Among 13 crystals of space group P6/mmm, we look for one whose maximum zone-centre phonon frequency without LO shift equals 125.8 cm⁻¹ to within 30.0 cm⁻¹. The maximum zone-centre phonon frequency without LO shift is calculated with PET-OMat-S in UPET, one candidate after another. The table below gives the mean nearest-neighbour distance of every candidate, taken from earlier calculations.

```
candidate	mean nearest-neighbour distance (Å)
WB2	1.98
LuCo3Ag2	2.61
MgZrIr6Si4	2.54
LaCu2	2.72
Mo	2.57
LaYAl4Rh6	2.62
NaHg2	3.12
ThFe2H2	1.99
ThNi2	2.59
YAl3Ag2	2.73
ScZn3C2	2.34
YCo6Ge6	2.46
NaW3O9	2.00
```

Our choice is guided by earlier results for crystals of space group P6/mmm, in which a larger mean nearest-neighbour distance mostly went along with a lower maximum zone-centre phonon frequency without LO shift.

1. Beginning with LaCu2, we find a maximum zone-centre phonon frequency without LO shift of 177.0 cm⁻¹.
2. As the last result is too high, we pick YAl3Ag2, whose mean nearest-neighbour distance of 2.73 Å is larger, and find 319.3 cm⁻¹.
3. The result for YAl3Ag2 moved away from the target, against the rule of thumb, so the mean nearest-neighbour distance is evidently not all that counts. We nevertheless continue the search. Since the result is too high, NaHg2 comes next. Its mean nearest-neighbour distance of 3.12 Å is larger. The calculation gives 126.6 cm⁻¹.

Since this is within the tolerance of the target, this crystal is the one we were looking for.